Here the aim is to adjust the strain along [110] under uniaxial stress until the uniaxial stress of BaSrO20 (P422) comes within 0.07 GPa of -0.73 GPa. Each run is a calculation with PBE+D3(BJ) in VASP. The calculations can be carried out only at the following settings: -2, -1, +1 and +2 %.

Our starting point is +2 %, which gives 0.67 GPa.

The value so far is too high. We know that more stretching needs more tensile stress, so the next setting to try is -1 %. It gives -0.35 GPa.

Assuming a straight line through the two most recent points, we expect the target at about -2.1 %. The run at -2 %, the nearest available setting, gives -0.71 GPa.

This is within the tolerance of the target, so the search ends here after three runs.